A target substitution energy among nitrogen-doped crystals

Which of 12 nitrogen-doped crystals has a substitution energy of 4.627 eV, within 0.100 eV? To find out, we run PBEsol calculations in the unnamed plane-wave code, one candidate per run.

The table below lists the change in volume per atom of each candidate, known from earlier calculations.

| candidate | crystal structure | defect | change in volume (%) |
|---|---|---|---|
| MgZnCdO3 | P3m1 | N-doped, cell of 36 atoms | 0.1 |
| RuWO4 | P-42_1m | N-doped, cell of 24 atoms | 0.0 |
| OsS2 | Pa-3 | N-doped, cell of 48 atoms | −1.1 |
| GeO2 | P3_121 | N-doped, cell of 27 atoms | 0.2 |
| Cd3SeS2 | P-3m1 | N-doped, cell of 24 atoms | −2.5 |
| La2Si2O7 | P2_1/m | N-doped, cell of 44 atoms | 0.9 |
| MoO3 | P2_1/c | N-doped, cell of 32 atoms | 0.9 |
| SrCu2S2 | I4/mmm | N-doped, cell of 25 atoms | −2.2 |
| ZrSiC2 | P3m1 | N-doped, cell of 48 atoms | −0.4 |
| K2TiWO6 | Amm2 | N-doped, cell of 30 atoms | −0.6 |
| K2TaSbO6 | Fm-3m | N-doped, cell of 40 atoms | 0.6 |
| ScAl3O6 | R3 | N-doped, cell of 40 atoms | 0.6 |

Going by earlier results for nitrogen-doped crystals, those whose change in volume per atom is larger mostly have a substitution energy that is higher. That steers the next pick. Starting with N-doped ZrSiC2, we get a substitution energy of −1.243 eV. The result lies below the target. The next candidate therefore has a larger change in volume per atom, namely N-doped La2Si2O7 at 0.9 %, and gives 5.601 eV. That is too high, so a crystal with a smaller change in volume per atom comes next: N-doped GeO2, with a change in volume per atom of 0.2 %. It gives 4.654 eV. Here we have it: this crystal is the one we wanted.